This search looked for the strain along [11-20] under uniaxial stress that gave ZrSiC2 (P3m1) a minimum direct gap of 0.802 eV, within 0.010 eV. The minimum direct gap was calculated with PW91, using GPAW 26.7.0. All crystals had first been relaxed with r2SCAN, and these structures were then used for the calculations. Because runs were possible at -1.2, 0, +1.2 and +2.4 % only, the search was restricted to this set of settings.

I started at 0 %, which gave 0.895 eV. The value was above the target. Since one run could not show the direction, a second run was made at +2.4 %, which gave 1.024 eV.

The last two runs, joined by a straight line, pointed to about -1.7 %. Since the nearest available setting was -1.2 %, the run was made there. It gave 0.797 eV. This was within the tolerance of the target, so the search ended.

The runs were recorded in the table below in the same order as they were made.

```
strain (%)  minimum direct gap (eV)
0                             0.895
2.4                           1.024
-1.2                          0.797
```